# Finding the biaxial strain in the (0001) plane that gives GaInO3 (R3c) a chosen band gap

The target is a band gap of 1.630 eV for GaInO3 (R3c), within 0.040 eV. The setting to vary is the biaxial strain in the (0001) plane. Each run uses AM05 in SIESTA. Only the following settings can be computed: -3, -1.5, 0, +1.5 and +3 %.

We start at +1.5 %. The result is 1.268 eV.

The value is too low. With one run, the direction is unclear. We add a run at 0 %, with result 1.471 eV.

From the last two runs, a straight line gives about -1.2 %. We take -1.5 %, the nearest setting. It returns 1.630 eV.

The target of 1.630 eV is met within the tolerance. The search stops here.

All runs from the steps above are collected below in the order in which they were made.

```
strain (%)  band gap (eV)
1.5                 1.268
0                   1.471
-1.5                1.630
```